## Searching crystals that contain fluorine for a target density

We want to find, among 13 crystals that contain fluorine, one with a density of 3.911 g/cm³, give or take 0.200 g/cm³. Candidates are calculated one after another with r2SCAN in VASP.

The mean atomic mass of all candidates is already available, as shown in the following table.

| candidate | mean atomic mass (u) |
|---|---|
| Tl2SnPbF6 (P4/mmm) | 84.9 |
| Cs4Ni3HgF12 (R-3m) | 56.8 |
| Cs2TeBrF6 (Fm-3m) | 58.7 |
| LiMgF3 (cubic perovskite) | 17.6 |
| Nb4TlO5F (P4/mmm) | 61.4 |
| Cs2SeBrF6 (Fm-3m) | 53.9 |
| PtF2 (rutile) | 77.7 |
| Cs3NiF5 (P4/mbm) | 61.4 |
| RbNaF2 (P4/mmm) | 36.6 |
| CsPbF3 (R3c) | 79.4 |
| BiF3 (ReO3 type) | 66.5 |
| FeF2 (P4_2/mnm) | 31.3 |
| CaPbF4 (R-3m) | 53.9 |

Among crystals that contain fluorine, a higher mean atomic mass has mostly gone with a higher density in earlier results. We use this to choose the next candidate.

For Cs4Ni3HgF12, the first candidate, the calculated density is 5.548 g/cm³. This is above the target, so we move to a crystal with a lower mean atomic mass, namely RbNaF2 (36.6 u), which gives 3.286 g/cm³. Too low, then, so we look for a higher mean atomic mass and pick Cs2SeBrF6 (53.9 u). The result is 3.998 g/cm³. That matches the target of 3.911 g/cm³, and the search stops after three runs.